For Al4PN3 (Pm), the share of Al replaced by Ga is sought at which the volume per atom equals 13.1 Å³ within a tolerance of 0.1 Å³. The volume per atom is calculated with PBEsol using CP2K. Calculations are available only at 0, 25, 50, 75 and 100 %.

At 25 %, the starting point, the calculation gives 12.8 Å³.

The value is too low, and one run alone does not indicate the direction of change. A second run at 50 % is therefore made, giving 13.1 Å³. This satisfies the tolerance. The search therefore ends, having required two runs in total.